This problem asks for the pressure that brings the Fermi velocity of TiVMnFe (P4mm) to 4.41 ×10⁵ m/s, within 0.01 ×10⁵ m/s. Each run is an LAK calculation in VASP. Before these calculations, the structures were relaxed with PBEsol. Only the settings 0, 2.5, 5 and 10 GPa are available for the runs.

A first run is made at 5 GPa. It gives 4.50 ×10⁵ m/s. The value is too high, but the direction in which to move is not yet known. A second run is therefore made at 10 GPa, giving 4.58 ×10⁵ m/s. The straight line through the two most recent results meets the target at roughly −0.6 GPa. At 0 GPa, the nearest setting available, the result is 4.41 ×10⁵ m/s. The target is thus met within the tolerance, and the search concludes after three runs.